The task is to find, among 11 films that contain germanium, one whose density of states near the Fermi level is 0.49 states/eV per atom to within 0.02 states/eV per atom. Each candidate is calculated in turn with PBE in CP2K.

Earlier calculations provide the mean nearest-neighbour distance for all candidates, listed here.

| candidate | crystal structure | film | mean nearest-neighbour distance (Å) |
|---|---|---|---|
| V2WGe6(001) | C222 | 13.3 Å | 2.55 |
| Si2GeC(11-20) | P3m1 | 5.2 Å | 2.00 |
| CoNiSiGe(001) | – | 9 Å, Co at the surface | 2.34 |
| MoSiGe(010) | Cmmm | 8.1 Å | 2.56 |
| NiSiGe(110) | half-Heusler | 7.8 Å | 2.39 |
| LiHf3Ge2(101) | – | 8 Å, Li at the surface | 2.71 |
| Ni2SiGe(010) | Pmn2_1 | 10.7 Å | 2.34 |
| WGe2(001) | I4/mmm | 8.2 Å | 2.70 |
| W3Si4Ge2(101) | – | 9 Å, Ge at the surface | 2.58 |
| Ta5Si4Ge6(0001) | – | 11 Å, Si at the surface | 2.59 |
| YGe(100) | Cmcm | 8.6 Å | 2.81 |

Earlier results for films that contain germanium show that those with a larger mean nearest-neighbour distance mostly have a higher density of states near the Fermi level. We use this to guide the choice. For V2WGe6(001), our first candidate, the calculation gives 0.78 states/eV per atom. That is too high, so we turn to a crystal with a smaller mean nearest-neighbour distance: CoNiSiGe(001), with 2.34 Å. It gives 0.49 states/eV per atom. This crystal is the one we were looking for, since its result lies within the tolerance of the target.